## Finding the shear strain between [001] and [110] at which NbFeSb (half-Heusler) reaches a target band gap

To find the shear strain between [001] and [110] at which the band gap of NbFeSb (half-Heusler) is 0.650 eV, within 0.005 eV, I ran a series of calculations with r2SCAN in VASP. I should add that I can only run the calculations at 0, +2.25, +4.5 and +6.75 % and at nothing in between.

The first run, at 0 %, gave 0.751 eV. Because the run at the end of the range already gave too high a value, the remaining candidates all lay on one side of it. Of those, +4.5 % was next, and it gave 0.689 eV. From a linear estimate based on the last two runs, the target should lie near +7.3 %, so I went to the nearest available setting, +6.75 %, and got 0.651 eV. This run, at +6.75 %, gave 0.651 eV, which is close enough to 0.650 eV, and so three runs were enough.

All of the runs described so far are listed below, from first to last.

```
strain (%)  band gap (eV)
0                   0.751
4.5                 0.689
6.75                0.651
```